Finding the biaxial strain in the (0001) plane that gives Si (P6_3/mmc) the maximum zone-centre phonon frequency without LO shift we want

To find the biaxial strain in the (0001) plane at which the maximum zone-centre phonon frequency without LO shift of Si (P6_3/mmc) comes to 482.92 cm⁻¹ (within 1.00 cm⁻¹), I did a series of spline MEAM calculations with LAMMPS. Keep in mind that the calculations can only be done at 0, +1.2, +2.4 and +3.6 %.

The run at 0 % came first, with 505.07 cm⁻¹.

After the first result came back too high at an end of the range, the search could only go one way. +1.2 % was next in line and returned 497.91 cm⁻¹.

A linear estimate from the last two runs gives about +3.7 %. Running at +3.6 %, the nearest setting available, gave 482.34 cm⁻¹.

Since that falls inside the tolerance, no further runs were needed. In total it took three runs.